# Setting the minimum direct gap of HfSi2GeO8 (Pm) by varying the biaxial strain in the (010) plane

Calculations with PBE0@PBE in GPAW are used to find a biaxial strain in the (010) plane for HfSi2GeO8 (Pm). At that setting, the minimum direct gap should equal 4.493 eV within 0.020 eV. Before these calculations, all structures were relaxed with PBEsol. Calculations are available only at the following settings: -1.5, 0, +1.5 and +3 %.

The search starts at 0 %, which gives 4.595 eV. The result lies too high. A single run cannot tell us the direction. A second run at -1.5 % gives 4.733 eV. The last two runs define a straight line. It meets the target at roughly +1.1 %. The closest setting available is +1.5 %, with a result of 4.481 eV. This is within the tolerance. No further run is needed.